Finding the right pressure for a chosen volume per atom in PbS (rock salt)

We look for the pressure that gives PbS (rock salt) a volume per atom of 24.292 Å³, within 0.100 Å³. Each run is a PBEsol calculation in VASP. Runs were possible at a fixed set of settings only. These were 0, 2, 4 and 8 GPa.

The search begins at 0 GPa, with a result of 25.697 Å³. The current value is too high. Here the physics helps, since pressure lowers the volume per atom. The next setting is therefore 2 GPa. It gives 24.904 Å³.

A straight line through the last two runs hits the target at about 3.5 GPa. The nearest available setting is 4 GPa. It gives 24.228 Å³. Done. At 4 GPa, we get 24.228 Å³. In total, the search needed three runs.